We used VASP with PBEsol to work out which biaxial strain in the (001) plane gave Ga6Sb5As (Cm) a strain normal to the plane of 0.58 %, allowing 0.06 % either way. Only the settings -1, -0.5, +0.5 and +1 % are admissible for the calculations.

The first run, at -0.5 %, gave 0.29 %. Since a crystal that is stretched in a plane usually gets thinner across it, and our value was too low, we went to -1 % next. It came out at 0.58 %. That fell inside the tolerance, and we were done after two runs.